**Screening crystals of four elements by transverse speed of sound**

We calculate the transverse speed of sound of 12 crystals of four elements one by one with MACE-MPA-0+D3(BJ) in MACE until one reaches 1.956 km/s within 0.090 km/s. The following table gives the known mean atomic mass for each candidate.

```
candidate            mean atomic mass (u)
Sc3Al4GaN8 (Cm)                      26.5
AlIn5WO12 (P1)                       51.4
Mg2ZnBe2O5 (Imm2)                    21.2
Zr5HfSi2O16 (I-4m2)                  39.4
Mg4TiSnO8 (P2/m)                     28.0
K2PtI2Br2 (Cmmm)                     98.1
NaTaSO2 (P4/mmm)                     53.6
Ti4Ni4SiGe3 (P-43m)                  56.0
Mg2ScGa3O8 (Cm)                      30.8
AlGa5SbAs5 (P2)                      72.7
Al2Ga3InAs6 (C222)                   69.0
In2CdSeS3 (P1)                       73.9
```

For crystals of four elements, earlier results show that the transverse speed of sound mostly falls as the mean atomic mass rises, with a higher mean atomic mass giving a lower transverse speed of sound. This steers the search.

For Mg2ScGa3O8, the first candidate, we get 3.581 km/s.

Too high. We therefore turn to Al2Ga3InAs6, whose mean atomic mass is higher at 69.0 u, and obtain 2.533 km/s.

The linear estimate through the last two points is a mean atomic mass of 90.0 u. The nearest candidate still open is K2PtI2Br2, with 98.1 u. The result is 1.296 km/s.

By linear estimate from the last two results, the target lies near a mean atomic mass of 82.6 u. The closest remaining candidate, In2CdSeS3 at 73.9 u, gives 1.953 km/s.

This is the crystal in question, and the search ends after four runs.